The task is to find the biaxial strain in the (0001) plane at which NaLiTe2 (P6_3/mmc) has a mean nearest-neighbour distance of 2.995 Å, within 0.001 Å. The calculations are carried out with PBEsol in GPAW 26.7.0. Calculations can only be run at the following settings: -1.5, -0.75, 0, +0.75 and +1.5 %.

The first run, at 0 %, gives 2.982 Å. The value so far is too low. Since stretching a crystal usually moves its atoms apart, the next setting should be +0.75 %, which gives 2.988 Å. From a straight line through the two most recent points, the target lies near +1.63 %. At +1.5 %, the nearest available setting, the result is 2.995 Å. This result is close enough to the target, so no further runs are needed.

The following table gathers the runs described above, listed in the order they were done.

| strain (%) | mean nearest-neighbour distance (Å) |
|---|---|
| 0 | 2.982 |
| 0.75 | 2.988 |
| 1.5 | 2.995 |